# Finding the share of Te replaced by Se that gives Li2AlGaTe4 (Pc) a chosen effective electron mass

Let's find the share of Te replaced by Se at which the effective electron mass of Li2AlGaTe4 (Pc) hits 0.269 mₑ, within 0.002 mₑ. We use VASP with PBEsol for each run. Keep in mind that runs are possible only at 37.5, 50, 75 and 100 %, and at no other setting.

We begin at 75 %, which gives 0.272 mₑ. That is too high, and from one run we can't tell which way to go. So we try 37.5 % as well, which gives 0.483 mₑ. That made things worse, which tells us to go the other way. At 100 % we get 0.268 mₑ. This is close enough to 0.269 mₑ, and we can stop after three runs.